Calculations with PBEsol in GPAW 26.7.0 were used to determine at which biaxial strain in the (111) plane the maximum atomic spin moment of YCo2 (cubic Laves) comes to 1.009 μB, within 0.006 μB. Runs are available at -1.6, -0.8, 0, +0.8 and +1.6 % and at no other settings, which means the setting in question can only be one of these.

The initial run is made at 0 % and gives 1.023 μB. As the result is too high and the direction of change is not yet known, the next run is placed at +1.6 %, which yields 1.189 μB. The previous step moved away from the target, so the calculation is repeated at -1.6 %, on the other side, giving 0.974 μB. A linear estimate from the last two results places the target near -1.08 %. The closest setting available is -0.8 %, where the value is 1.009 μB. Since the value is within the tolerance, the search ends at this run, having used four runs in total.